The task is to find the pressure that gives SrAl2PbO6 (P4/mmm) a lattice parameter c of 7.4753 Å, to within 0.0070 Å. The runs use PET-OMAD-S in UPET. Calculations are available only at the following settings: 0, 1.5, 3 and 6 GPa.

The first run, at 6 GPa, gives 7.3696 Å. The value so far is too low. Since pressure usually shortens the lattice parameters, the next run moves to 1.5 GPa, which gives 7.4802 Å. With this value inside the tolerance, no further runs are needed. The runs, interpolated, give about 1.70 GPa as the setting for exactly 7.4753 Å.